The task is to set the strain along [001] under uniaxial stress so that the mean nearest-neighbour distance of V2W3 (C2/m) is 2.5946 Å, give or take 0.0006 Å. We use PBEsol calculations in Quantum ESPRESSO 7.5. The runs are limited to 0, +1.2, +2.4 and +3.6 %.

The first run is at 0 %. It gives 2.6034 Å.

The search started at one end of the range, and the result was too high. That leaves only the settings on one side. I chose +2.4 % for the next run. The result was 2.5949 Å. This is within the tolerance of the target, so the search ends.